Locating the biaxial strain in the (0001) plane at which GaInSbP (R3m) attains a required maximum zone-centre phonon frequency without LO shift

Using MACE 0.3.16 with MACE-MPA-0, we determined which biaxial strain in the (0001) plane brings the maximum zone-centre phonon frequency without LO shift of GaInSbP (R3m) to 320.7 cm⁻¹, allowing a deviation of 0.5 cm⁻¹. Runs are available at -1.5, -0.75, 0, +0.75 and +1.5 % and at no other settings.

We began at +1.5 %, which yields 313.6 cm⁻¹. An undershoot at the very first run, which used the outermost setting, leaves a single direction open. Moving one step in that direction, to +0.75 %, gives 315.8 cm⁻¹. From the last two runs, a linear estimate puts the target at approximately -0.92 %. At -0.75 %, the closest available setting, the value is 320.4 cm⁻¹. This lies within the tolerance, and the search ends here.